## Screening crystals of four elements for Debye temperature

The search looks among 14 crystals of four elements for one with a Debye temperature of 245.84 K, within 30.00 K. Candidates are calculated one by one with PET-MAD-S 1.6 in UPET 0.3.1.

Earlier calculations give the volume per atom for every candidate, as listed below.

```
candidate,structure,volume per atom (Å³)
BaSrBrN,R3m,26.92
Zr2VCN2,P3m1,11.25
Al2GaP2N,P3m1,16.90
Sc2AlGaN4,R3m,10.03
Zn4CdSe2S3,R3m,21.96
Ag3Bi2AsSe6,P-3m1,23.73
In2BAsN2,Imm2,14.81
Al2Ga2InAs5,Imm2,23.92
La2MgInAg4,P4/mmm,23.47
Mg4Si3GeN8,P1,10.90
Ga2In2SbN3,Pm,16.43
Zn3CdSeS3,Amm2,21.74
W2Mo2Si5Ge3,Pm,13.94
Al3SbPN,P3m1,19.18
```

For crystals of four elements, earlier results link the volume per atom to the Debye temperature: where the volume per atom is larger, the Debye temperature is mostly lower. The choice of candidates follows this.

A first calculation for In2BAsN2 yields 363.70 K. Since the value is above the target, Al2GaP2N is chosen for its larger volume per atom of 16.90 Å³. Its result is 540.75 K. Al2GaP2N goes against the rule of thumb and moves away from the target. Other factors than the volume per atom play a part, and the search goes on. With the value too high, the next candidate is Al2Ga2InAs5, with a larger volume per atom (23.92 Å³). It yields 319.67 K. A straight line through the last two points suggests a volume per atom of about 26.26 Å³, so BaSrBrN, with 26.92 Å³, is next. It gives 246.13 K. The search ends with this crystal, which meets the target of 245.84 K after four runs.